**Search over biaxial strain in the (100) plane for a target volume per atom in LuNbP2I2 (Pm)**

At which biaxial strain in the (100) plane does the volume per atom of LuNbP2I2 (Pm) come to 27.7 Å³, within 0.1 Å³? Calculations with PBE+D3(BJ) in GPAW 26.7.0 are used to answer this. Runs are possible at 0, +1.5, +3 and +4.5 % only, so the answer has to be one of these settings.

Starting at 0 %, the calculation gives 26.4 Å³.

With the value too low, the choice of the next setting follows from the fact that stretching a crystal usually gives it more volume. It is +3 %, with a result of 27.7 Å³. This is within the tolerance, and the search ends after two runs.